Target: a minimum direct gap of 1.68 eV for WSe2 (P6_3/mmc), within 0.02 eV. Setting: biaxial strain in the (0001) plane. Method: PBE+D3(BJ) in VASP 6.6.1. The available settings are limited to -1.6, -0.8, 0, +0.8 and +1.6 %.

The search opens with a run at -1.6 %. The result is 1.75 eV. Run one used an extreme setting, and its value was too high. That leaves settings on one side only, and 0 % comes next, giving 1.56 eV. A linear estimate from the last two runs points to about -1.01 %. The closest setting we can use is -0.8 %, and it gives 1.67 eV. That falls within tolerance, which finishes the search in three runs.